Using the unnamed code with r2SCAN, a series of runs for Cu (fcc) was made to locate the isotropic strain that gives a pressure of −11.7 GPa to within 0.5 GPa. Only the settings +0.5, +1, +1.5, +2, +2.5 and +3 % were accessible in the calculations.

The search begins at +2.5 %, where the result is −10.0 GPa. So far the result is too high, and compressing the lattice raises the pressure. The search therefore moves to +3 %, where the value is −11.5 GPa. This lies within the tolerance, so the search ends here.